This section records a search among 12 crystals that contain oxygen for one with a volume per atom of 26.1 Å³, within 0.6 Å³. Each candidate was calculated in turn with PBE in the unnamed code.

For all candidates, the mean atomic mass was known beforehand. It is listed here.

| candidate | mean atomic mass (u) |
|---|---|
| Zn4SO3 (P3m1) | 43 |
| In2GeO3 (P4/mmm) | 58 |
| La2Ta2O (P4/nmm) | 131 |
| Sb2Te2O3 (P-6m2) | 78 |
| Ga2O3 (corundum) | 37 |
| Sb3O2 (R-3m) | 79 |
| BaTiO2 (P6/mmm) | 54 |
| NaTa3O2 (P6/mmm) | 100 |
| B3O2 (Cm) | 13 |
| Sn3TeO2 (P6/mmm) | 86 |
| Al4O (P6/mmm) | 25 |
| CaO (WC type) | 28 |

I relied on a trend seen in earlier results for crystals that contain oxygen: where the mean atomic mass is higher, the volume per atom is mostly larger as well.

1. I started with NaTa3O2, which gives 14.8 Å³.
2. Too low, so I looked for a higher mean atomic mass and took La2Ta2O (131 u). The result is 25.8 Å³.

So this is the crystal that the search was meant to find, reached after two runs.